This example searches among 10 crystals of space group Cmc2_1 that contain nitrogen. The goal is a band gap of 3.2 eV, within 0.1 eV. Each run calculates one candidate with PBE in VASP.

Earlier calculations give the volume per atom of each candidate. They are listed below.

| candidate | volume per atom (Å³) |
|---|---|
| ScAl3N4 | 11.51 |
| Mg2GeN3 | 12.48 |
| Al3BN2 | 11.74 |
| AlIn2N3 | 13.97 |
| AlN | 10.64 |
| Al2InN3 | 12.15 |
| CaGe2N3 | 13.96 |
| MgGe2N3 | 12.67 |
| Al2GaN3 | 11.00 |
| Si3N2 | 14.02 |

Among crystals of space group Cmc2_1 that contain nitrogen, a larger volume per atom mostly goes with a smaller band gap. This is known from earlier results, and it guides our choice.

We start with Al3BN2. The result is 0.2 eV. Too low. We move to a smaller volume per atom and choose Al2GaN3 (11.00 Å³). This gives 3.2 eV. This is the crystal sought. We found it after two runs.